Tuning the mean nearest-neighbour distance of CdS (wurtzite) by biaxial strain in the (10-10) plane

Task: find the biaxial strain in the (10-10) plane at which CdS (wurtzite) has a mean nearest-neighbour distance of 2.534 Å (tolerance 0.001 Å). Calculations are run with PBEsol in Quantum ESPRESSO 7.5. The available settings are limited to -2, -1, 0, +1 and +2 %.

A first run at 0 % gives 2.525 Å.

Result so far: too low. It is known that stretching a crystal usually moves its atoms apart. Accordingly, +1 % was run next and gave 2.529 Å.

By a straight line through the two latest results, the target lies at about +2.2 %. The run at +2 %, nearest to it, gives 2.534 Å.

This falls within the tolerance, so no further settings were tried.

The runs are summarised in the following table, in order of execution.

```
strain (%)  mean nearest-neighbour distance (Å)
0                                         2.525
1                                         2.529
2                                         2.534
```